At which pressure does the lattice parameter a of MnCo2Si (Heusler) equal 5.5301 Å, within 0.0040 Å? Calculations with PBEsol in VASP 6.6.1 settle it. Settings are fixed in advance. They are 0, 2.5, 5 and 7.5 GPa, and runs are possible at these only.

A first calculation at 5 GPa gives 5.5236 Å. The value so far is too low. It is known that pressure usually shortens the lattice parameters. The next setting is therefore 2.5 GPa. It gives 5.5412 Å. Settings 2.5 GPa and 5 GPa are adjacent. One result lies above 5.5301 Å and the other below. Neither falls within the tolerance. The search stops here. The nearest result is 5.5236 Å, from 5 GPa. A straight-line estimate for the target is about 4.1 GPa.